### Which value of the biaxial strain in the (11-20) plane gives Al2GaAs3 (P3m1) the wanted isotopically pure lattice thermal conductivity at 300 K

We sought the biaxial strain in the (11-20) plane at which the isotopically pure lattice thermal conductivity at 300 K of Al2GaAs3 (P3m1) reaches 34.09 W/(m K), within 0.20 W/(m K). The isotopically pure lattice thermal conductivity at 300 K was calculated with PBEsol in GPAW. Only 0, +0.8, +1.6 and +2.4 % are available as settings for the runs.

Starting at 0 %, we obtain 35.58 W/(m K). The result of the first run was too high. That run used a setting at the end of the range, so only one side was left to search. With +0.8 %, the value was 35.23 W/(m K). We went further in the same direction, to +1.6 %. This gives 33.95 W/(m K). This meets the target within the tolerance. The search required three runs.